Picking a crystal by longitudinal speed of sound among crystals that contain titanium

The question is which of 9 crystals that contain titanium has a longitudinal speed of sound of 8.793 km/s, within 0.100 km/s. I calculated the longitudinal speed of sound with PET-OMAD-S in UPET, one candidate at a time.

Earlier calculations give the following mean nearest-neighbour distance for the candidates:

```
candidate	structure	mean nearest-neighbour distance (Å)
TiMo	Cmmm	2.65
Ba2ZrTiO6	Fm-3m	2.17
Ti2Ag	I4/mmm	2.80
HfTi3CN3	R3m	2.14
Ti3Mo3Si4	Amm2	2.46
TiO2	rutile	1.94
TiTa2Nb2C5	Cm	2.18
Rb2TiBr2Cl4	Imm2	2.65
Ti3WSi4	Pm	2.46
```

The earlier results for crystals that contain titanium point to a trend: a larger mean nearest-neighbour distance mostly goes along with a lower longitudinal speed of sound. That's what guides the choice here. The first candidate is Ti3WSi4, and its longitudinal speed of sound comes out at 6.865 km/s. The value falls short, so the search moves to a smaller mean nearest-neighbour distance. TiTa2Nb2C5, with 2.18 Å, comes out at 6.913 km/s. Too low. Moving to a smaller mean nearest-neighbour distance, the next candidate is TiO2 (1.94 Å), which gives 8.820 km/s. It's within the tolerance, so this is the one. Total: three runs.